The question was which of 12 crystals of space group R-3m has a mean nearest-neighbour distance of 2.19 Å, within 0.04 Å. The mean nearest-neighbour distance was calculated with SevenNet-l3i5 in SevenNet, for one candidate at a time. The following table lists the mean atomic mass of each candidate, as already known:

| candidate | mean atomic mass (u) |
|---|---|
| Sb | 121.8 |
| YAgS2 | 65.2 |
| MgSiN2 | 20.1 |
| Y4MgScFe2 | 67.1 |
| LiPd | 56.7 |
| LiGaO2 | 27.2 |
| Sc4AlN5 | 27.7 |
| ZrHf3N4 | 85.3 |
| PtRu3 | 124.6 |
| TiTaB2 | 62.6 |
| In2AuPtGe2 | 127.8 |
| CoW | 121.4 |

The candidates were chosen with the help of earlier results for crystals of space group R-3m, in which a higher mean atomic mass mostly goes together with a larger mean nearest-neighbour distance.

First, Y4MgScFe2 was calculated, with a result of 3.08 Å. The result exceeded the target, and MgSiN2, whose mean atomic mass was 20.1 u, was chosen for its lower mean atomic mass. It gave 2.00 Å. A straight line through the last two results puts the target at a mean atomic mass of about 28.4 u. Of the candidates left, Sc4AlN5 comes nearest (27.7 u), and it gave 2.20 Å. With this value the target of 2.19 Å is reached within the tolerance, and this crystal was taken as the answer after three runs.